Finding the strain along [001] under uniaxial stress at which C (diamond) reaches a target minimum direct gap

To find the strain along [001] under uniaxial stress at which the minimum direct gap of C (diamond) is 6.921 eV, within 0.030 eV, I ran a series of calculations with G0W0@PBE in ABINIT. The geometries come from an earlier relaxation with PBE, not from these calculations. The settings open to us are 0, +1.5, +3 and +4.5 %, and no other values can be run.

The first setting was +3 %, with a result of 7.023 eV. Since the result was too high and one point alone gives no direction, I added a run at +4.5 %, which came out at 6.852 eV. The search ended without a match. The target of 6.921 eV lies between the results for the neighbouring settings +3 % and +4.5 %, but neither comes within the tolerance. +4.5 % is the closer one, giving 6.852 eV. Interpolating linearly between the two, the target would be reached at about +3.9 %.